Which biaxial strain in the (001) plane gives ScAlN2 (P4/mmm) a volume per atom of 10.03 Å³, within 0.03 Å³? Calculations with LDA in SIESTA 5.4.2 will tell us. Our options for the calculation are 0, +1.2, +2.4 and +3.6 %. Any answer has to be one of these.

Starting with +1.2 %, the result is 9.88 Å³. We are too low at this point. The physics helps here: stretching a crystal usually gives it more volume. So we move to +2.4 %, and that gives 10.05 Å³. Close enough to 10.03 Å³, and the search ends after two runs. If we interpolate between the runs, we'd hit exactly 10.03 Å³ at roughly +2.26 %.